Among 11 crystals that contain nitrogen, one is sought whose elastic constant C44 equals 39 GPa to within 5 GPa. Calculations with PET-OMAD-S in UPET are made for a single candidate at a time.

The formation energy of each candidate is known from earlier calculations and is listed below.

| candidate | formation energy (eV/atom) |
|---|---|
| TaW5CN5 (P3m1) | −0.16 |
| Zr2VCN2 (I4mm) | −1.29 |
| Nb4CN2 (I4/mmm) | −1.02 |
| CdCN2 (I-42d) | 0.08 |
| ScTi3N4 (Pm-3m) | −1.99 |
| V2WN3 (P-62c) | −1.15 |
| TaW2MoN4 (P3m1) | −0.39 |
| InBN2 (I-42d) | −0.39 |
| Ga3In3As2N4 (P3m1) | −0.05 |
| Sc4AlN5 (R-3m) | −1.92 |
| Al3GaIn4N8 (P3m1) | −0.54 |

Previous results show a tendency, within crystals that contain nitrogen, for a higher formation energy to go with a lower elastic constant C44. This informs the order in which candidates are examined. A first calculation, for Zr2VCN2, returns 105 GPa. The result lies above the target. The next choice, Al3GaIn4N8, has a higher formation energy of −0.54 eV/atom and gives 58 GPa. Drawing a straight line through the two latest results gives a formation energy of about −0.24 eV/atom. TaW5CN5, with −0.16 eV/atom, is the nearest of those remaining and gives 39 GPa. With this the search is complete after three runs: this is the crystal required.